This section searches for the pressure that gives ScAlN2 (P-4m2) a mean nearest-neighbour distance of 1.959 Å, within 0.001 Å, using PET-MAD-S 1.6 in UPET 0.3.1. In this workflow the setting can take the values 0, 1.5, 3 and 4.5 GPa and nothing in between.

We start at 0 GPa and obtain 1.967 Å. So far the result is too high, and pressure usually brings the atoms closer together. The search therefore moves to 3 GPa, on the side that corrects this, and obtains 1.955 Å.

From a straight line through the last two points, the target should lie near 2.0 GPa. The nearest setting we can use is 1.5 GPa, and it gives 1.961 Å. Since 1.5 GPa and 3 GPa are neighbours and their results enclose 1.959 Å without either being within the tolerance, no available setting satisfies the criterion. The closest result, 1.961 Å, comes from 1.5 GPa. A straight line drawn between the two results meets the target at about 2.0 GPa.